Setting biaxial strain in the (0001) plane to reach a given density in Cd2PI (R3m)

Cd2PI (R3m): vary biaxial strain in the (0001) plane until the density is 5.12 g/cm³ (tolerance 0.01 g/cm³). Calculated with PBEsol using GPAW. Runs are available only at -1.5, -0.75, 0, +0.75 and +1.5 %.

Initial setting 0 %, result 5.17 g/cm³. The result is too high, and stretching a crystal usually lowers its density. That points to +0.75 %, which was run next and gives 5.12 g/cm³. The result is close enough to 5.12 g/cm³. Search ends.